Screening crystals of space group Amm2 for a given mean nearest-neighbour distance

To find which of 11 crystals of space group Amm2 has a mean nearest-neighbour distance of 2.48 Å within 0.03 Å, I calculated the candidates one by one with LDA in SIESTA.

The following table lists the mean atomic mass of each candidate, which was known before the search.

```
candidate,mean atomic mass (u)
MgZnGe4O10,34
CdPb5Se2S4,120
NaLiMg2F6,19
LiNbO3,30
NaNbO3,33
Cd2SeS,84
LiNi3Cu3Sn,62
WMo3O12,41
KNbO3,36
Ni2Ir4Ge3,123
RbNbO3,45
```

For crystals of space group Amm2, earlier calculations show that the mean nearest-neighbour distance mostly rises with the mean atomic mass: a higher mean atomic mass usually comes with a larger mean nearest-neighbour distance. This guided my choice.

1. The first candidate is NaNbO3, whose mean nearest-neighbour distance comes out as 2.02 Å.
2. To raise the result, I turned to Cd2SeS, which has a higher mean atomic mass of 84 u. Its result is 2.63 Å.
3. The last two results, joined by a straight line, point to a mean atomic mass of about 71 u. Among those left, LiNi3Cu3Sn is closest, at 62 u. It yields 2.47 Å.

With this result, the crystal meets the target value 2.48 Å, and no further candidates were needed.